Screening crystals that contain aluminium for a target volume per atom

The task here is to pick out, from 12 crystals that contain aluminium, one with a volume per atom of 13.4 Å³ to within 0.9 Å³. The volume per atom is calculated one crystal after another, using MACE-MPA-0+D3(BJ) in MACE 0.3.16.

Here is the known mean atomic mass for every candidate:

| candidate | structure | mean atomic mass (u) |
|---|---|---|
| Al2In2Bi3P | Pmm2 | 117.7 |
| Al2GaP3 | P3m1 | 36.1 |
| AlIn2Sb3 | P3m1 | 103.7 |
| Al2Si4O11 | P-1 | 20.1 |
| AlGaIn3Sb5 | R3m | 105.0 |
| AlGaSe3 | Pmn2_1 | 66.7 |
| Al2GaInO6 | Cm | 33.5 |
| Al2In3N5 | I-4m2 | 46.8 |
| Al3GaIn4Se4S4 | Pm | 65.9 |
| LuAl2BiO6 | P4/mmm | 53.4 |
| YAl3N4 | Cmmm | 28.2 |
| Al5InSb6 | P3m1 | 81.7 |

Among crystals that contain aluminium, a higher mean atomic mass has mostly gone with a larger volume per atom in earlier results, so the search uses that as a guide. AlIn2Sb3 goes first and comes out at 32.7 Å³. Too high. Going to a lower mean atomic mass, I picked Al2GaP3 (36.1 u), which gives 20.2 Å³. That's too high, so next is a crystal with a lower mean atomic mass: Al2Si4O11, at 20.1 u. It gives 13.2 Å³. This crystal fits the target of 13.4 Å³. The search ends here.